For MgCdCo4O6 (P3m1), the volume per atom depends on the biaxial strain in the (0001) plane. The search seeks a volume per atom of 13.12 Å³, within 0.01 Å³. The calculations use UPET 0.3.1 with PET-OMat-S. Runs can be made at 0, +0.75, +1.5 and +2.25 % only.

The first run, at 0 %, gives 13.04 Å³.

The result so far was too low. Since stretching a crystal usually gives it more volume, the next run used +0.75 %. It gave 13.12 Å³. The value is within the tolerance of the target, so the search stopped.